**Screening crystals that contain nitrogen by density**

The search covers 12 crystals that contain nitrogen and seeks a density of 4.68 g/cm³, within 0.10 g/cm³, using r2SCAN in the unnamed plane-wave code for one candidate after another.

Each candidate comes with a known mean atomic mass, given below.

| candidate | structure | mean atomic mass (u) |
|---|---|---|
| ScAlN2 | R-3m | 24.99 |
| Zr2N | rutile | 65.48 |
| AsN | CsCl type | 44.46 |
| Ge2SiN4 | Pm | 32.77 |
| TaN | P-62m | 97.48 |
| B3AsN2 | P3m1 | 22.56 |
| Ga3InN4 | Pmm2 | 47.50 |
| AlN | I-4m2 | 20.49 |
| Ga3AlN4 | P-43m | 36.52 |
| ScAl3N4 | Cm | 22.74 |
| Al2GaN3 | P-4m2 | 27.62 |
| Ga3AlN4 | Pm | 36.52 |

In earlier results for crystals that contain nitrogen, the density is mostly higher when the mean atomic mass is higher. The candidates are chosen with this in mind.

The first candidate is TaN. Its density is 14.25 g/cm³.

The value is too high, so ScAlN2, with a lower mean atomic mass of 24.99 u, comes next and gives 4.23 g/cm³.

A linear estimate from the last two results places the target near a mean atomic mass of 28.25 u. The closest candidate left is Al2GaN3, at 27.62 u, which yields 4.27 g/cm³.

The value is too low, so Ge2SiN4, with a higher mean atomic mass of 32.77 u, comes next and gives 4.67 g/cm³.

This crystal meets the target of 4.68 g/cm³, so no further candidate follows.